**Log: mean nearest-neighbour distance of GaIn3Te2Se2 (P3m1) as a function of biaxial strain in the (0001) plane**

Goal: a mean nearest-neighbour distance of 2.6767 Å for GaIn3Te2Se2 (P3m1), within 0.0010 Å, by tuning the biaxial strain in the (0001) plane. Calculations: PBE+D3(BJ) in GPAW. My runs have to be done at one of 0, +1, +2 and +3 %.

Run 1 at +1 %: 2.6848 Å. The current value is too high, and stretching a crystal usually moves its atoms apart. That points me to 0 %, which came out at 2.6772 Å. Close enough to 2.6767 Å. Search done.